For 10 crystals that contain indium, the band gap is calculated successively with LDA in CP2K until one is found with a value of 0.593 eV, within 0.020 eV.

For each candidate the mean nearest-neighbour distance is known from prior calculations, as set out below.

```
candidate       structure  mean nearest-neighbour distance (Å)
YInN2               P-4m2                                 2.19
In6AsP2N3            P3m1                                 2.28
Ga2InN3             I-4m2                                 1.98
Ga4In4BiSb3As4        R3m                                 2.53
Cr2In              I4/mmm                                 2.49
InGe2SbTe5          P-3m1                                 2.89
GaInTe3            Cmc2_1                                 2.67
Cs2InAgBr6          Fm-3m                                 2.91
GaIn2AsP2            P3m1                                 2.45
Ga2In2AsP3           Amm2                                 2.41
```

In crystals that contain indium, a larger mean nearest-neighbour distance has usually been associated with a smaller band gap. This observation, limited to crystals that contain indium, guides the order in which candidates are examined.

Starting with Ga2InN3, the calculated band gap amounts to 0.755 eV.

As the result is too high, YInN2 is chosen next, its mean nearest-neighbour distance of 2.19 Å being larger. It produces 0.583 eV.

With this value the search is complete, as this crystal meets the requirement.